Among 15 crystals of four elements, which one has a minimum direct gap of 3.151 eV to within 0.100 eV? We calculate the minimum direct gap with LDA in CP2K, taking one candidate at a time.

The known values of the mean atomic mass for all candidates are collected in the table below.

```
candidate          mean atomic mass (u)
Al2CuPSe2 (I-4m2)                    51
Sc2AlGaS6 (R3)                       38
ZrMn2SnO6 (R3)                       42
Al3In2BN6 (Cm)                       34
CuBiAsCl (P3m1)                      96
ScSb3Te4Se2 (R3m)                   108
AlBiTeSe2 (R3m)                     104
Mg2ZnC3N6 (C2/m)                     20
MgZnSeS (Pmm2)                       50
ZrTiPb2O6 (I4mm)                     65
Ga5SbAs2P2 (Imm2)                    68
Al2GaB3N6 (P3m1)                     20
ZrTiPb2O6 (P4mm)                     65
Al4Te2SeS (Pm)                       59
Sc2Al2InN5 (R-3m)                    33
```

Earlier results for crystals of four elements show that those with a higher mean atomic mass mostly have a smaller minimum direct gap. We use this to guide the choice among the candidates.

The search opens with CuBiAsCl, which gives 0.747 eV. Too low. Following the rule of thumb, we move to a lower mean atomic mass and calculate Mg2ZnC3N6 (20 u), which gives 3.129 eV. The result agrees with the target within the tolerance, so the search ends with this crystal.